We look for a crystal with an ionisation energy of 4.454 eV, within 0.080 eV. There are 13 films that contain antimony to choose from. Each candidate is calculated on its own, with PBEsol in VASP. Earlier calculations provide one more number per candidate, the band gap. See the table.

| candidate | crystal structure | film | band gap (eV) |
|---|---|---|---|
| In3Sb2P(11-20) | P3m1 | 4.5 Å | 1.28 |
| AlGa3Sb4(11-20) | P3m1 | 10.8 Å | 0.84 |
| VSbO4(100) | I-4m2 | 3.9 Å | 2.43 |
| BSbO4(100) | I-4 | 9.6 Å | 2.40 |
| In2SbP(11-20) | P3m1 | 6.6 Å | 0.64 |
| Al4GaSbAs4(11-20) | R3m | 4.1 Å | 1.66 |
| Al3Ga2Sb5(100) | Imm2 | 4.4 Å | 1.23 |
| AlSb(10-10) | wurtzite | 7.5 Å | 1.03 |
| CuSbS2(100) | Pnma | 12.0 Å | 0.26 |
| AuGe2SbTe5(11-20) | P3m1 | 4.2 Å | 0.41 |
| Al4InSb4P(100) | I-4 | 9.6 Å | 0.66 |
| CdSb(010) | Pbca | 8.3 Å | 0.57 |
| In3SbAsP(11-20) | P3m1 | 4.3 Å | 1.42 |

We use a trend from earlier results. In films that contain antimony, a larger band gap usually comes with a higher ionisation energy. Candidate 1 is BSbO4(100). We get an ionisation energy of 6.600 eV. The result is too high, so we go to a smaller band gap. The next candidate is AuGe2SbTe5(11-20) (band gap 0.41 eV). We get 4.327 eV. A straight line through the last two results reaches the target at a band gap of about 0.52 eV. The nearest remaining candidate is CdSb(010), with 0.57 eV. We get 4.481 eV. This is the crystal we were looking for.